The task: among 9 crystals of space group Pmm2, find one with a minimum direct gap of 2.932 eV, give or take 0.100 eV. Each candidate is calculated separately with HSE06, using VASP 6.6.1. Before these calculations, the crystal structures had been relaxed with PBEsol. The table below gives the mean atomic mass of each candidate, which is known beforehand.

| candidate | mean atomic mass (u) |
|---|---|
| Sr2ScTaO6 | 49.7 |
| In2AsP | 83.9 |
| Sr2ScNbO6 | 40.9 |
| Ba2TaBiO6 | 76.1 |
| Ga4SbAsP2 | 67.2 |
| ScNbPb2O6 | 64.8 |
| Ba2ScTaO6 | 59.7 |
| Ca2ScTaO6 | 40.2 |
| ZnHgTeSe | 118.1 |

To choose the next candidate, we use a trend from earlier results for crystals of space group Pmm2: where the mean atomic mass is higher, the minimum direct gap is mostly smaller.

1. The first candidate is In2AsP. Its minimum direct gap comes out as 0.944 eV.
2. Since the result is too low, Sr2ScTaO6 comes next. Its mean atomic mass of 49.7 u is lower. The calculation gives 2.884 eV.

This crystal meets the target, and we have found it after two runs.